At which strain along [111] under uniaxial stress does the density of MnAl (CsCl type) reach 5.490 g/cm³, within 0.004 g/cm³? TM calculations in VASP answer this. You can run the calculation at -1.5, -0.75, 0, +0.75 and +1.5 %, but at no other setting.

A first calculation at 0 % yields 5.468 g/cm³.

So far the result is too low, and stretching a crystal usually lowers its density. The search therefore moves to -0.75 % and obtains 5.491 g/cm³.

The result is close enough to 5.490 g/cm³, and the search ends here.